The question is at which pressure the change in volume per atom of AuBiH4 (Cmmm) reaches -6.36 %, within 0.30 %. I answered it with LDA calculations in SIESTA 5.4.2. The settings available are 1.5, 3, 4.5 and 6 GPa. No other values can be run.

The run at 1.5 GPa is the starting point, and it yields -3.74 %.
Too high on the first try, and that try was already at one end of the range. So the remaining candidates all lie on one side, and the next run uses 4.5 GPa, giving -8.30 %.
The linear estimate through the last two runs is about 3.2 GPa. Running the nearest setting, 3 GPa, gives -6.42 %.
The result is within the tolerance around the target, which ends the search after three runs.